**Looking through crystals of space group P-4m2 that contain palladium for the right elastic constant C13**

The task is to find which of 9 crystals of space group P-4m2 that contain palladium has an elastic constant C13 of 89.9 GPa, within 2.0 GPa. We shall calculate the elastic constant C13 with MACE-MPA-0 in MACE 0.3.16, taking one candidate after another.

Earlier calculations provide the following values of the formation energy for the candidates.

| candidate | formation energy (eV/atom) |
|---|---|
| FeCo2Ni4Pd | 0.004 |
| NiPd2RuGe2 | -0.339 |
| Mn2Co3Pd3 | -0.039 |
| Mg2Co3Pd3C2 | -0.059 |
| FePd3Pt4 | -0.107 |
| Mn2Ni3Pd3 | -0.140 |
| NiPd2MoGe2 | -0.228 |
| Sc2Al3Pd3 | -0.716 |
| Fe3Co2Pd7 | -0.050 |

Earlier results for crystals of space group P-4m2 that contain palladium show that those with a higher formation energy mostly have a higher elastic constant C13. We use this to guide our choice.

The search starts with NiPd2RuGe2, for which we obtain 122.4 GPa. We are above the target, so we go to Sc2Al3Pd3, whose formation energy is lower at -0.716 eV/atom. This gives 89.8 GPa. The result is near enough to 89.9 GPa, and this crystal is the one we wanted.